**The density of Al3In (Cu3Au type) as a function of biaxial strain in the (111) plane**

The goal is a density of 4.26 g/cm³ for Al3In (Cu3Au type), within 0.01 g/cm³. We vary the biaxial strain in the (111) plane and calculate with PBE in VASP. Calculations are available only at -1.5, -0.75, 0, +0.75 and +1.5 %.

A first run at 0 % yields 4.23 g/cm³. Because stretching a crystal usually lowers its density, a result that is too low points to −1.5 %. That setting gives 4.30 g/cm³. A straight line through the last two points meets the target near −0.64 %. We take −0.75 %, the nearest setting, which gives 4.26 g/cm³. The result lies within the tolerance. The search ends after three runs.